# Using pressure to adjust the lattice parameter a of TiH (P4_2/mmc)

The question is this. At which pressure does the lattice parameter a of TiH (P4_2/mmc) reach 2.8319 Å, within 0.0030 Å? We answer it with calculations using LDA in VASP. The available settings are limited to 0, 2.5, 5, 7.5 and 10 GPa. Other settings cannot be computed.

A first calculation at 2.5 GPa gives 2.8592 Å. Here the result is too high. Since pressure usually shortens the lattice parameters, we can tell where to look rather than guess. The next run uses 7.5 GPa, and it yields 2.8246 Å. The target is now enclosed by the runs at 2.5 GPa and 7.5 GPa. We pick 5 GPa in between and obtain 2.8414 Å. The settings 5 GPa and 7.5 GPa are neighbours, and the target of 2.8319 Å lies between their results. Neither result is within the tolerance, though. The closest is 7.5 GPa, with 2.8246 Å. A straight line between the two results reaches the target at about 6.4 GPa.